Target: a density of 3.375 g/cm³ within 0.200 g/cm³, among 8 crystals that contain gallium. Each candidate is calculated in turn with MS2 in VASP.

Already known for all candidates is the mean atomic mass:

| candidate | mean atomic mass (u) |
|---|---|
| Ga3SbAsP (Cm) | 72.80 |
| Y3GaO (Pm-3m) | 70.49 |
| NbGa2 (P6/mmm) | 77.45 |
| Nb3Ga (Pm-3n) | 87.11 |
| LiGa2Ru (Heusler) | 61.86 |
| Al3GaSb2As2 (Pm) | 68.00 |
| ScAl2Ga2N5 (R3m) | 30.84 |
| GaAlP2 (P-4m2) | 39.66 |

For crystals that contain gallium, earlier results link a higher mean atomic mass mostly to a higher density. The search uses this to choose candidates.

1. For Nb3Ga, the first candidate, the density is 8.398 g/cm³.
2. To bring the value down, GaAlP2 with a lower mean atomic mass (39.66 u) is calculated next: 3.246 g/cm³.

With the result inside the tolerance of the target, this crystal is the one sought. The search took two runs.